## Looking through crystals with the zinc-blende structure for a given band gap

The goal is a band gap of 1.1 eV, within 0.1 eV, found among 14 crystals with the zinc-blende structure. The band gap of each candidate is calculated in turn with PBE+D3(BJ) in VASP. Earlier calculations give the mean nearest-neighbour distance for each candidate:

```
candidate  mean nearest-neighbour distance (Å)
AlAs                                      2.45
GaN                                       1.96
GaSe                                      2.64
BeTe                                      2.42
CuBr                                      2.44
AgI                                       2.81
HgSe                                      2.68
MgS                                       2.43
CdS                                       2.54
BiTe                                      3.09
GeC                                       1.98
CdTe                                      2.82
ZnTe                                      2.64
ScSe                                      2.59
```

Earlier results for crystals with the zinc-blende structure show that those with a larger mean nearest-neighbour distance mostly have a smaller band gap. We use this to choose the next candidate.

We start with GeC and get 1.6 eV. That is too high, so next is a crystal with a larger mean nearest-neighbour distance. This is BeTe, at 2.42 Å, and it gives 1.9 eV. The rule of thumb fails for BeTe, whose result moved away from the target. The mean nearest-neighbour distance is clearly not the whole story. Since the result is too high, we turn to HgSe, which has a larger mean nearest-neighbour distance (2.68 Å). It gives 0.0 eV. Drawing a straight line through the last two results, the target should lie near a mean nearest-neighbour distance of 2.53 Å. The closest remaining candidate is CdS (2.54 Å), which gave 1.1 eV. This crystal meets the target, and we stop.